## Search among crystals of space group R-3m for a specified density

The aim is to find which of 13 crystals of space group R-3m has a density of 2.58 g/cm³, to within 0.30 g/cm³. The density is calculated for one candidate at a time with PBEsol in VASP. For each candidate, the mean atomic mass is available in advance, as follows.

| candidate | mean atomic mass (u) |
|---|---|
| Mg4Zn3O7 | 28.95 |
| Ce2BiSb | 152.75 |
| FeNi2Rh | 69.04 |
| Ca3La3CdPb | 107.07 |
| La2Zn17 | 73.12 |
| Y2GaIn2N5 | 54.72 |
| Ti5C2N3 | 30.54 |
| K2CaC2O6 | 21.66 |
| Na5BrCl4 | 33.67 |
| MnAl2CoPt4 | 118.52 |
| Ti4FeNiIr2 | 86.31 |
| Zr2TeS3 | 67.70 |
| Na4TlBrCl4 | 51.80 |

Previous results show a tendency, within crystals of space group R-3m, for a higher mean atomic mass to go with a higher density. This informs the order in which candidates are examined. The first candidate is Y2GaIn2N5, whose density comes out at 7.21 g/cm³. With the value above the target, a candidate with a lower mean atomic mass is needed, and K2CaC2O6 (21.66 u) gives 2.63 g/cm³. This crystal is therefore the one being looked for.